**Finding the strain along [001] under uniaxial stress that gives LuYSi2O7 (C2) a target band gap**

For LuYSi2O7 (C2), I want the strain along [001] under uniaxial stress that puts the band gap at 6.61 eV, within 0.01 eV. The runs use HSE06@PBE in GPAW. I used structures that had been relaxed beforehand with r2SCAN. The available settings are -1.6, -0.8, 0, +0.8 and +1.6 %, and I have no runs between them.

My first run is at +1.6 % and yields 6.67 eV. At the extreme setting used first, the computed value is too high. The remaining settings lie on a single side, and +0.8 % is taken next. It gives 6.66 eV. The direction was right, the step too small. At 0 %, further on, I get 6.64 eV. That moved in the right direction but fell short, so the next run is at -0.8 %, further on, with 6.61 eV. It meets the target of 6.61 eV within the tolerance, so I made no further runs.